At which pressure does ZrTiPb2O6 (P4/mmm) have a lattice parameter c of 4.0620 Å, within 0.0030 Å? This is determined with r2SCAN+rVV10 calculations in the unnamed code. The available settings are limited to 0, 2.5, 5 and 7.5 GPa. No other values can be run.

At 5 GPa, the result is 4.0280 Å. The value is too low. Since pressure usually shortens the lattice parameters, the next run uses 2.5 GPa, which gives 4.0453 Å. A straight line through the last two runs reaches the target near 0.1 GPa. The nearest available setting, 0 GPa, gives 4.0637 Å. The result lies within the tolerance, and no further runs are needed.